### A search over crystals of space group Imm2 for a set maximum zone-centre phonon frequency without LO shift

Exercise: which of 15 crystals of space group Imm2 has a maximum zone-centre phonon frequency without LO shift of 851.3 cm⁻¹, within 20.0 cm⁻¹? The maximum zone-centre phonon frequency without LO shift is calculated with PBEsol in VASP, one candidate at a time. Start with what is known. Earlier calculations give the following bulk moduli for the candidates.

| candidate | bulk modulus (GPa) |
|---|---|
| Si4SnC5 | 200.66 |
| Al2Ga3As2P3 | 79.38 |
| Mg3Se2S | 51.26 |
| B5SbAs2P2 | 142.46 |
| B3SbAsP | 134.76 |
| Ga5SbAs2P2 | 70.42 |
| CsTlP2S6 | 10.22 |
| GaIn4Sb5 | 44.11 |
| Al4BSb5 | 59.36 |
| MgZn3CdSe5 | 58.55 |
| AlGa4AsP4 | 82.07 |
| AlGaInP3 | 78.88 |
| Si9Ge | 91.32 |
| Al3In2P5 | 78.48 |
| Al5SbAs2P2 | 72.99 |

To choose, we look at earlier results for crystals of space group Imm2. There, a higher maximum zone-centre phonon frequency without LO shift mostly goes with a higher bulk modulus.

The first candidate is GaIn4Sb5. Its maximum zone-centre phonon frequency without LO shift comes out as 199.4 cm⁻¹.

The result lies below the target. So we turn to Si4SnC5, which has a higher bulk modulus of 200.66 GPa. Its value is 863.3 cm⁻¹.

This matches the target of 851.3 cm⁻¹, so this crystal is the answer.